**The basal-plane Drude plasma energy of YS (rock salt) as a function of biaxial strain in the (001) plane**

Using the unnamed code with PBEsol, we search for the biaxial strain in the (001) plane giving YS (rock salt) a basal-plane Drude plasma energy of 7.211 eV, within 0.020 eV. Any run has to use one of -1.6, -0.8, +0.8 and +1.6 %.

A first run at +0.8 % returns 6.846 eV. Too low so far. To find the right direction, a second run at +1.6 % is made, giving 6.728 eV. Drawing a straight line through the last two points puts the target near -1.67 %. We run the closest available setting, -1.6 %, and get 7.203 eV. That is close enough to the target of 7.211 eV, and the search stops here.